This section traces a search for the strain along [110] under uniaxial stress at which the mean nearest-neighbour distance of GePbC2 (P-4m2) equals 2.0951 Å, within 0.0007 Å, based on PET-OMat-S calculations performed in UPET 0.3.1. It should be kept in mind that the calculations were restricted to -2, -1, 0, +1 and +2 %.

The first run, at 0 %, gives 2.0987 Å. The current value is too high, and the physics offers a clear guide here: stretching a crystal usually moves its atoms apart. Following this, the search turns to -1 %, where the value is 2.0955 Å. This meets the target of 2.0951 Å within the tolerance, which concludes the search after two runs.